Goal: a density of 5.27 g/cm³, within 0.10 g/cm³, among 12 crystals that contain gallium. One candidate per run, calculated with GFN1-xTB in tblite.

The mean atomic mass is available for all candidates beforehand:

| candidate | mean atomic mass (u) |
|---|---|
| Al4GaInB2P8 (Pm) | 35.1 |
| Ga2InAs3 (Imm2) | 79.8 |
| Al3Ga2As4P (I-4m2) | 55.1 |
| GaB4P2N3 (R3m) | 21.7 |
| Ga3NO3 (R-3m) | 38.7 |
| Al2GaP3 (P3m1) | 36.1 |
| Ga7Sb2As2P3 (R3m) | 69.6 |
| AlGa3SbAsP2 (Pm) | 61.8 |
| Ga5As4P (I-4m2) | 67.9 |
| Ga3As2P (P6_3mc) | 65.0 |
| Ga5InAs5P (P3m1) | 72.4 |
| AlGa2In2As5 (R3m) | 77.1 |

The choice is guided by earlier results for crystals that contain gallium: a higher mean atomic mass there mostly comes with a higher density.

Starting with Ga2InAs3, the result is 5.43 g/cm³. This is too high, so the next candidate has a lower mean atomic mass: AlGa2In2As5, with 77.1 u. It gives 5.24 g/cm³. The search stops here, since this crystal matches 5.27 g/cm³.